**Screening crystals that contain cadmium by band gap**

Among 12 crystals that contain cadmium, we look for one with a band gap of 0.74 eV ± 0.07 eV. Candidates are calculated one by one with LDA (VWN) in FLEUR MaX-R8.1. The crystal structures were relaxed beforehand with PBEsol.

For all candidates, the mean atomic mass is already available:

```
candidate	mean atomic mass (u)
Zn5Cd3 (Pmm2)	83.0
Zn2CdTeSe2 (P3m1)	88.1
MgCr4CdSe8 (F-43m)	69.7
LiCdBi (half-Heusler)	109.4
MnCdTe2 (Cm)	105.6
Zn2Cd2SO3 (P4/mmm)	54.5
MgCdO2 (P-4m2)	42.2
ZnCdGe2O6 (R3)	41.9
CdNiO2 (R-3m)	50.8
Mg3CdTeS3 (P3m1)	51.1
Ga2CdO4 (spinel)	45.1
Cr2CdSe4 (spinel)	76.0
```

Since earlier results for crystals that contain cadmium mostly pair a higher mean atomic mass with a smaller band gap, the search is guided by the mean atomic mass. MgCr4CdSe8 is calculated first and gives 0.23 eV. Since the value is too low, the next candidate has a lower mean atomic mass: Mg3CdTeS3, with 51.1 u. Result: 0.78 eV. With this result the target 0.74 eV is met, and this crystal is the answer.